This section searches 9 crystals of space group P4/mmm that contain oxygen for an effective electron mass of 0.398 mₑ, with a tolerance of 0.020 mₑ. The effective electron mass of each candidate is computed in turn with ABINIT at the PBEsol level.

For each candidate, the band gap is already known from earlier calculations and is shown in the table.

| candidate | band gap (eV) |
|---|---|
| SrZrTeO2 | 1.5 |
| BaZrAl2O6 | 1.7 |
| BaSrHf2O6 | 3.6 |
| ZrAl2PbO6 | 1.8 |
| RbHf2InO6 | 1.5 |
| Cs2TaNbO6 | 1.3 |
| Ba2ZrPbO6 | 0.5 |
| RbHf2GaO6 | 1.7 |
| KTi2BiO6 | 1.9 |

For crystals of space group P4/mmm that contain oxygen, earlier results indicate that the effective electron mass is mostly larger when the band gap is larger. This rule guided the next choice.

The search begins with BaZrAl2O6, which gives 0.580 mₑ. Because the result is too high, Ba2ZrPbO6 is calculated next, as its band gap of 0.5 eV is smaller. It gives 0.196 mₑ. From the last two results, a linear estimate gives roughly 1.1 eV for the band gap. The candidate left that comes nearest is Cs2TaNbO6 (1.3 eV). It gives 0.403 mₑ. With this result the search is complete: this crystal is the one required.